Which of 10 crystals that contain germanium has a density of states near the Fermi level of 0.289 states/eV per atom, within 0.010 states/eV per atom? I calculate the density of states near the Fermi level with PBEsol in Quantum ESPRESSO 7.5, one candidate at a time. I took crystal structures that had already been relaxed with LDA.

I list the known mean atomic mass for each candidate here.

```
candidate	structure	mean atomic mass (u)
SiGe2Sn	R3m	73.01
Ge7C	R3	65.05
Co2NiGe6	P-3m1	68.04
Co2NiGe2	P3m1	64.36
SiGe7	R3	67.06
NiPdSiGe	Pm	66.46
CoPtSiGe	Pmn2_1	88.68
PtGe	P2_13	133.86
CoNiSiGe	Pmn2_1	54.59
SiGe2	I4/mmm	57.78
```

Earlier results for crystals that contain germanium show that those with a higher mean atomic mass mostly have a lower density of states near the Fermi level. I use this to choose the next candidate.

Starting with SiGe2, I find 0.457 states/eV per atom. Too high. The next candidate should have a higher mean atomic mass, so I pick SiGe2Sn (73.01 u), which gives 0.062 states/eV per atom. From a linear estimate through the last two results, I expect the target near a mean atomic mass of 64.26 u. The closest remaining candidate is Co2NiGe2, at 64.36 u. It yields 0.830 states/eV per atom. A straight line through the last two results puts the target at a mean atomic mass of about 70.45 u. Of the candidates left, Co2NiGe6 comes nearest (68.04 u), and it gives 0.289 states/eV per atom. It matches the target of 0.289 states/eV per atom within the tolerance, so this is the crystal I was looking for.